To answer at which pressure the lattice parameter a of ZnAu (CsCl type) reaches 3.017 Å within 0.005 Å, runs with PBEsol in Quantum ESPRESSO 7.5 are carried out. Only the settings 0, 5, 10 and 20 GPa were available for the runs.

First, 0 GPa is tried, giving 3.124 Å. It is known that pressure usually shortens the lattice parameters. With the present value too high, the next run therefore uses 10 GPa, which yields 3.064 Å.

Linear estimation from the last two runs gives about 17.8 GPa. Of the available settings, 20 GPa lies nearest, and it yields 3.018 Å. This is within the tolerance, so the search ends here.